Calculations with r2SCAN in GPAW are used to find which of 8 crystals that contain lanthanum has a band gap of 2.7 eV. Candidates are taken one by one, and a deviation of up to 0.1 eV is accepted. The structures come from an earlier relaxation with PBE. The mean atomic mass is already known for every candidate:

| candidate | structure | mean atomic mass (u) |
|---|---|---|
| LaNi2P2 | I4/mmm | 63.6 |
| La2YScO6 | P-3m1 | 50.8 |
| LaPd2Ge2 | I4/mmm | 99.4 |
| LaYGa2O6 | R32 | 46.3 |
| LaZrGa2Pb2 | Amm2 | 130.7 |
| LaCeTa2Se2 | P4mm | 133.1 |
| LaAlO3 | P3m1 | 42.8 |
| LaY2NbO7 | Cmcm | 47.4 |

In crystals that contain lanthanum, as earlier results show, the band gap mostly falls as the mean atomic mass rises: a higher mean atomic mass goes with a smaller band gap. This guides the search.

The first candidate is LaNi2P2. Its band gap comes out as 0.0 eV. The value lies below the target, so the next candidate needs a lower mean atomic mass. LaAlO3, with 42.8 u, gives 2.7 eV. This is the crystal the search was aiming for.